### Exercise: screening zinc-doped crystals for a chosen maximum gap near the Fermi level

Using r2SCAN in VASP, I calculate the maximum gap near the Fermi level of 10 zinc-doped crystals one by one until one comes to 3.49 eV, within 0.10 eV.

For each candidate, the distance to the site's neighbours is known from earlier work, and I collect the values in the following table.

```
candidate,crystal structure,defect,mean distance to neighbours (Å)
GaAlAs2,P3m1,"Zn-doped, cell of 36 atoms",2.448
AlIn3N4,P-43m,"Zn-doped, cell of 32 atoms",2.053
GaAlP2,P-4m2,"Zn-doped, cell of 32 atoms",2.362
AlPO4,C222_1,"Zn-doped, cell of 24 atoms",1.900
SiC,wurtzite,"Zn-doped, cell of 36 atoms",2.044
AlInCu2O4,R-3m,"Zn-doped, cell of 32 atoms",2.142
AlGaIn2As4,P3m1,"Zn-doped, cell of 32 atoms",2.485
AlInP2,I-42d,"Zn-doped, cell of 32 atoms",2.405
LiVPO5,Pnma,"Zn-doped, cell of 32 atoms",2.098
Al2GaInN4,I-4,"Zn-doped, cell of 32 atoms",2.010
```

To pick candidates, I rely on what earlier results show for zinc-doped crystals: those with a larger distance to the site's neighbours mostly have a smaller maximum gap near the Fermi level.

1. Starting with Zn-doped LiVPO5, I find 1.27 eV.
2. Since the value is too low, I move to Zn-doped AlPO4, whose distance to the site's neighbours is smaller at 1.900 Å. The result is 5.84 eV.
3. From a linear estimate through the last two results, I expect the target near a distance to the site's neighbours of 2.002 Å. The closest remaining candidate is Zn-doped Al2GaInN4, at 2.010 Å. It yields 1.75 eV.

At this point I have to report that the search found nothing. From the rule I followed and the results collected, the distance to the site's neighbours of the wanted crystal should lie between 1.900 Å and 2.010 Å. No candidate still on my list has a distance to the site's neighbours in that range. For comparison, the closest result was Zn-doped Al2GaInN4's, 1.75 eV.